Search over pressure for a target density in Cu2O (Pn-3m)

At which pressure does the density of Cu2O (Pn-3m) reach 6.471 g/cm³, within 0.030 g/cm³? Calculations with r2SCAN in GPAW answer this question. Only the following settings are available for the runs: 0, 4, 8 and 16 GPa.

At 0 GPa, the first run gives 6.130 g/cm³.
Because pressure raises the density, a value that is too low calls for a move toward 8 GPa. The run there gives 6.474 g/cm³.
This lies within the tolerance, and the search ends here.
An interpolation between the runs places exactly 6.471 g/cm³ at about 7.93 GPa.